Targeting a given volume per atom within crystals of space group Immm

The search covers 12 crystals of space group Immm, with the aim of finding a volume per atom of 26.3 Å³ (tolerance 0.7 Å³). Candidates were calculated one after another with PBE+D3(BJ) in CP2K 2026.2.

The mean atomic mass of each candidate, known beforehand, is listed below.

```
candidate,mean atomic mass (u)
NaLi2F3,15.64
Mg2SnSe3,67.37
CuAgAu2Sn2,133.80
Al2Cu,39.17
CsO,74.45
Sb2Te3,125.26
SiGe3O8,31.16
Na2LiF3,18.32
RbO,50.73
SrCa2F6,31.31
Mg2SnS3,43.92
BaCa2F6,36.83
```

The choice of candidates relied on earlier results for crystals of space group Immm, in which the volume per atom is mostly larger where the mean atomic mass is higher. The search starts with Mg2SnSe3, which gives 23.0 Å³. Too low. Moving to a higher mean atomic mass, the next candidate is CsO (74.45 u), which yields 26.6 Å³. With this result within the tolerance, the search is complete. It required two runs.